Progress on finding the strain along [110] under uniaxial stress that gives ZrHfO4 (P-4m2) the wanted mean nearest-neighbour distance

We have been determining, by calculation with PBE in VASP, which strain along [110] under uniaxial stress gives ZrHfO4 (P-4m2) a mean nearest-neighbour distance of 2.083 Å to within 0.001 Å. Our runs are restricted to 0, +1.2, +2.4 and +3.6 %, which means any answer must come from among these points.

At 0 %, the first calculation returned 2.072 Å.

Since stretching a crystal usually moves its atoms apart, and the value found so far was too low, the search shifted to +2.4 %, where the result was 2.079 Å.

A straight line through the last two runs reaches the target at about +3.8 %. The nearest available setting is +3.6 %, and the run there gave 2.083 Å.

The result matches the target of 2.083 Å within the tolerance, and with three runs made the search was finished.